I ran PBEsol in the unnamed plane-wave code to find the biaxial strain in the (0001) plane at which Mn2CoIrGe2 (P-6m2) reaches a strain normal to the plane of -1.0 %. The tolerance was 0.1 %. The settings available to me are -2, -1, +1 and +2 %, and nothing in between.

At -1 %, the first result is 0.6 %.

Right now the value is too high. Since a crystal that is stretched in a plane usually gets thinner across it, I moved to +2 %. The value there is -1.0 %.

That is within the tolerance, so the search stops here.